Objective: identify which of 13 films with (001) faces that contain oxygen has a work function of 4.80 eV, within 0.20 eV. The work function is calculated for one candidate at a time with PBEsol in Quantum ESPRESSO 7.5.

Values of mean nearest-neighbour distance for all candidates are available from earlier calculations and are given in the table.

<table>
<tr><th>candidate</th><th>crystal structure</th><th>film</th><th>mean nearest-neighbour distance (Å)</th></tr>
<tr><td>RhO2(001)</td><td>rutile</td><td>4.6 Å</td><td>1.89</td></tr>
<tr><td>GeO2(001)</td><td>I4_1/amd</td><td>4.6 Å</td><td>1.91</td></tr>
<tr><td>Ag2AuO6(001)</td><td>–</td><td>7 Å, Ag at the surface</td><td>2.08</td></tr>
<tr><td>VO2(001)</td><td>rutile</td><td>4.2 Å</td><td>1.80</td></tr>
<tr><td>Na4IrO4(001)</td><td>I4/m</td><td>4.7 Å</td><td>2.07</td></tr>
<tr><td>Mn2CoO3(001)</td><td>Immm</td><td>8.9 Å</td><td>2.07</td></tr>
<tr><td>MgFe2O3(001)</td><td>I4/mmm</td><td>12.9 Å</td><td>2.08</td></tr>
<tr><td>SrRuO3(001)</td><td>Pnma</td><td>11.1 Å</td><td>2.04</td></tr>
<tr><td>Ba2CuO3(001)</td><td>Immm</td><td>12.9 Å</td><td>2.18</td></tr>
<tr><td>RuO2(001)</td><td>rutile</td><td>7.7 Å</td><td>1.88</td></tr>
<tr><td>BaSrCuO3(001)</td><td>–</td><td>13 Å, Sr at the surface</td><td>2.15</td></tr>
<tr><td>Li2TiInO4(001)</td><td>–</td><td>8 Å, In at the surface</td><td>1.98</td></tr>
<tr><td>Ba2PdO3(001)</td><td>Immm</td><td>19.8 Å</td><td>2.24</td></tr>
</table>

For films with (001) faces that contain oxygen, earlier results indicate that mean nearest-neighbour distance and work function mostly move in opposite directions: a larger mean nearest-neighbour distance goes with a smaller work function. This relation is used to select candidates.

The search begins with Li2TiInO4(001), which gives 3.64 eV. To raise the result, RuO2(001) is chosen, whose mean nearest-neighbour distance is smaller (1.88 Å). Its value is 4.37 eV. Assuming a linear relation between the last two points gives 1.82 Å. The remaining candidate closest to this in mean nearest-neighbour distance is VO2(001) (1.80 Å). Its value is 4.78 eV. The value lies within the tolerance around the target of 4.80 eV, so this crystal is the one sought.